Among 12 crystals of three elements, we search for one with an elastic constant C12 of 28 GPa within 5 GPa, calculating each candidate separately with LDA in SIESTA.

The volume per atom of each candidate is known from earlier calculations and is listed in the table below.

```
candidate	volume per atom (Å³)
NbPbO3 (cubic perovskite)	12.972
Al2NiCu (P4/mmm)	11.890
LiGa2Pt (Heusler)	13.843
TiSiO4 (F-43m)	20.235
NaLi5Bi2 (P3m1)	21.383
AlGaS3 (R32)	17.343
Al2CuRh (Heusler)	12.823
LiCdN (half-Heusler)	12.064
ZnHgS2 (P6_3mc)	21.947
Sn3Te2Se (P-3m1)	29.376
Ga3As2P (I-4m2)	21.521
SrGeO3 (cubic perovskite)	10.925
```

Here we rely on earlier results for crystals of three elements, in which a larger volume per atom mostly goes together with a lower elastic constant C12.

The first candidate is AlGaS3, whose elastic constant C12 comes out as 79 GPa. To bring the value down, ZnHgS2 is calculated (volume per atom 21.947 Å³, larger): 55 GPa. To bring the result down, the search picks a crystal with a larger volume per atom: Sn3Te2Se (29.376 Å³). It gives 25 GPa. This is the crystal we were looking for, so the search ends.